## Finding the strain along a shortest lattice vector under uniaxial stress that gives InTeI (single layer) the wanted band gap

To find out which strain along a shortest lattice vector under uniaxial stress brought the band gap of InTeI (single layer) to 1.879 eV (within 0.005 eV), I did a series of calculations in SIESTA 5.4.2 with RPBE. I was limited to runs at 0, +0.75, +1.5 and +3 %, so no intermediate settings were tried.

At +3 %, the first result was 1.826 eV. The result from the first run, made at an end setting, was too low. Because no setting existed past that end, the search could only continue in one direction, and +0.75 % gave 1.898 eV. Drawing a straight line through the last two results put the target at roughly +1.34 %, so I ran the closest available setting, +1.5 %. It gave 1.877 eV. That matched the target of 1.879 eV within the tolerance, so I stopped.